# Determination of the share of P replaced by Sb at which MnFeP (P-62m) attains a target formation energy

The question addressed was at which share of P replaced by Sb the formation energy of MnFeP (P-62m) attains 0.055 eV/atom, within 0.040 eV/atom. It was answered by r2SCAN calculations performed with VASP. Runs are available at 0, 33.3, 66.7 and 100 % only.

Initially, 100 % was used, and 0.137 eV/atom was obtained. A value above the target was obtained in the first run, which used a setting at one end of the range. The search is therefore continued on the one remaining side, with 33.3 %. The result is −0.315 eV/atom.

The target falls between the values obtained at 33.3 % and 100 %. An intermediate run at 66.7 % gave −0.073 eV/atom. No setting is found that meets the tolerance. The results for the neighbouring settings 66.7 % and 100 % enclose the target of 0.055 eV/atom without reaching it closely enough. The best result, 0.137 eV/atom, is recorded for 100 %. Linear interpolation gives about 87 % as the point where the target would be met.